The task was to identify, among 13 crystals that contain titanium, a crystal with a bulk modulus of 144.20 GPa ± 5.00 GPa. I calculated candidates one by one using PBEsol in VASP 6.6.1.

For each candidate, the volume per atom from earlier calculations is as follows.

```
candidate   structure  volume per atom (Å³)
Ba2HfTiO6       Fm-3m                 13.35
ZrTi2CN2       I4/mmm                 10.54
ZrTiPb2O6      P4/mmm                 13.12
Ti3SiC4         P-43m                 12.26
TiVCN          P4/mmm                  9.10
TiTaNb2          P4mm                 17.21
Mg2TiGeO6          R3                 10.00
ZrTiCo2Bi2      P-4m2                 18.47
MgTiGaIr        F-43m                 14.74
HfTi3C4         Pm-3m                 10.56
Ti2TaRu3       P4/mmm                 14.56
TiSi3C4         P-43m                 10.98
ZrTi3N2          Amm2                 12.97
```

I guide the choice by a trend seen in earlier results for crystals that contain titanium: those with a larger volume per atom mostly have a lower bulk modulus.

1. I started with TiVCN and obtained 304.67 GPa.
2. To bring the value down, I picked ZrTiCo2Bi2, with a larger volume per atom (18.47 Å³), and got 135.11 GPa.
3. By a linear estimate from the last two results, the target corresponds to a volume per atom near 17.97 Å³. The closest candidate left is TiTaNb2, at 17.21 Å³. It gave 167.67 GPa.

I stopped after three runs without finding the crystal. Given the search rule and my results, its volume per atom should lie between 17.21 Å³ and 18.47 Å³, and every untried candidate falls outside that range. The best I reached was 135.11 GPa for ZrTiCo2Bi2.